At which biaxial strain in the (0001) plane does the volume per atom of ZrTiMo4N6 (P-3m1) equal 10.384 Å³, within 0.020 Å³? Calculations with PBEsol in VASP settle it. Only 0, +0.75, +1.5 and +2.25 % can be used. Other settings are not available for runs.

The search starts at +1.5 %. The result is 10.288 Å³.

The value so far is too low. It is known that stretching a crystal usually gives it more volume. The next setting is therefore +2.25 %. It gives 10.398 Å³.

The result meets the target of 10.384 Å³ within the tolerance. The search stops after two runs.